Among 11 crystals that contain sulfur, one with a formation energy of -0.9921 eV/atom within 0.0200 eV/atom is sought. rev-vdW-DF2 calculations in VASP, one candidate at a time.

Earlier calculations give the volume per atom of each candidate:

| candidate | volume per atom (Å³) |
|---|---|
| PtMoS4 (P2/m) | 18.56 |
| Mo4Te5SeS2 (P3m1) | 22.66 |
| TiSn2Se4S2 (P-3m1) | 23.91 |
| TaWSe3S (P3m1) | 20.65 |
| ReSnTe2S2 (Pmn2_1) | 24.62 |
| PtSn2Se4S2 (P3m1) | 23.19 |
| Ge3SnSe3S (R3m) | 23.42 |
| Nb2ReMoS8 (Pmm2) | 18.26 |
| Pb8Se7S (Pmmm) | 28.99 |
| SnSeS (Pc) | 28.92 |
| TiNiP2S6 (C2) | 19.05 |

Previous results for crystals that contain sulfur mostly pair a larger volume per atom with a higher formation energy, and candidates are chosen accordingly.

The first candidate, TiNiP2S6, gives -0.6008 eV/atom. The value is above the target, so the next candidate has a smaller volume per atom. This is Nb2ReMoS8 (18.26 Å³), which gives -0.9825 eV/atom. Close enough to -0.9921 eV/atom, so this is the crystal sought.